Pressure as a control on the lattice parameter c of Hf2SnPbO6 (P4/mmm)

I sought the pressure at which the lattice parameter c of Hf2SnPbO6 (P4/mmm) comes to 8.117 Å with a tolerance of 0.006 Å, running PET-OMAD-S calculations in UPET 0.3.1 at several settings. The available data are limited to the settings 0, 3, 6 and 9 GPa.

I started the search at 0 GPa, where the value comes out as 8.202 Å. The search has so far produced a value that is too high. As pressure usually shortens the lattice parameters, the setting to try next is 3 GPa. Its result is 8.157 Å. Drawing a straight line through the two most recent points, I expect the target at about 5.7 GPa. The nearest setting I can use is 6 GPa, giving 8.115 Å. This meets the target of 8.117 Å: at 6 GPa, the value is 8.115 Å. The search took three runs.

The following table gathers the runs described above in the order in which they were made.

\begin{tabular}{lr}
\hline
pressure (GPa) & c (Å) \\
\hline
0 & 8.202 \\
3 & 8.157 \\
6 & 8.115 \\
\hline
\end{tabular}